To find a crystal with an electron affinity of 1.084 eV, within 0.090 eV, candidates from a set of 15 films that contain lithium are calculated one by one. The calculations use HSE06@PBE in GPAW. All crystal structures in this set come from an earlier relaxation with PBE.

The following table collects the band gap of the candidates, as found in earlier calculations.

```json
[
  {"candidate": "LiBeAs(100)", "crystal structure": "P4/nmm", "film": "9.4 Å", "band gap (eV)": 1.70},
  {"candidate": "LiAlO2(001)", "crystal structure": "P4_12_12", "film": "6.3 Å", "band gap (eV)": 5.46},
  {"candidate": "LiZnP(110)", "crystal structure": "–", "film": "14 Å, Li at the surface", "band gap (eV)": 1.87},
  {"candidate": "LiCl(110)", "crystal structure": "rock salt", "film": "14.6 Å", "band gap (eV)": 6.43},
  {"candidate": "Li2PdO2(010)", "crystal structure": "Immm", "film": "7.6 Å", "band gap (eV)": 2.77},
  {"candidate": "Li2CO3(001)", "crystal structure": "C2/c", "film": "11.5 Å", "band gap (eV)": 6.81},
  {"candidate": "LiNbO3(11-20)", "crystal structure": "R3c", "film": "10.4 Å", "band gap (eV)": 5.04},
  {"candidate": "Li3Al2GaO6(10-10)", "crystal structure": "P31m", "film": "13.9 Å", "band gap (eV)": 3.47},
  {"candidate": "LiPN2(110)", "crystal structure": "I-42d", "film": "4.8 Å", "band gap (eV)": 4.29},
  {"candidate": "LiBO2(110)", "crystal structure": "I-42d", "film": "4.5 Å", "band gap (eV)": 6.66},
  {"candidate": "LiO(11-20)", "crystal structure": "P6_3/mmc", "film": "4.7 Å", "band gap (eV)": 4.14},
  {"candidate": "LiI(110)", "crystal structure": "rock salt", "film": "6.4 Å", "band gap (eV)": 4.08},
  {"candidate": "Li5H2I3(110)", "crystal structure": "–", "film": "11 Å, H at the surface", "band gap (eV)": 3.49},
  {"candidate": "LiMgP(10-10)", "crystal structure": "P-62m", "film": "22.7 Å", "band gap (eV)": 1.06},
  {"candidate": "Li4CdP2(11-20)", "crystal structure": "R-3m", "film": "4.4 Å", "band gap (eV)": 2.00}
]
```

Within films that contain lithium, previous results show an opposite trend between the two properties: as the band gap increases, the electron affinity mostly decreases. The next candidate is chosen with this in mind.

For the first candidate, Li3Al2GaO6(10-10), the calculation gives 3.722 eV.

The last result is too high, so a crystal with a larger band gap is next: Li2CO3(001), whose band gap is 6.81 eV. It gives 0.721 eV.

A linear estimate from the last two results places the target near a band gap of 6.41 eV. The closest remaining candidate is LiCl(110), at 6.43 eV. It gives 1.362 eV.

To bring the result down, the search picks a crystal with a larger band gap: LiBO2(110) (6.66 eV). It gives 0.888 eV.

The closest result in this search was 0.888 eV, for LiBO2(110). According to the results and the rule used to choose candidates, the wanted crystal would need a band gap between 6.43 eV and 6.66 eV. Among the candidates not yet tried, none lies in that range, so the search closes without a match.